### Which of the crystals of space group I-42m has the wanted effective electron mass

We search 12 crystals of space group I-42m for an effective electron mass of 2.2 mₑ, allowing 0.1 mₑ. The candidates are calculated one after another with PBEsol, using the unnamed code. The minimum direct gap of the candidates, from earlier calculations, is as follows.

| candidate | minimum direct gap (eV) |
|---|---|
| SrTiAl2O6 | 1.71 |
| KLaTi2O6 | 1.98 |
| GaCd2AgSe4 | 0.32 |
| BaNa2SiSe4 | 2.18 |
| ZnGa2SnN4 | 0.68 |
| Mg2GaCuSe4 | 0.94 |
| Mg2InCuS4 | 1.12 |
| TiZnCu2S4 | 0.81 |
| Na3NbO8 | 2.75 |
| ScAl2InO6 | 1.72 |
| BeAl2SiP4 | 1.17 |
| Cs3NbO8 | 3.03 |

Among crystals of space group I-42m, a larger minimum direct gap mostly goes with a larger effective electron mass, according to earlier results. We use this to choose the next candidate.

We begin with SrTiAl2O6. Its effective electron mass comes out as 1.3 mₑ. To bring the value up, we pick a crystal whose minimum direct gap is larger: Na3NbO8, at 2.75 eV. The result is 2.2 mₑ. Since this result lies within the tolerance, this crystal is the one sought.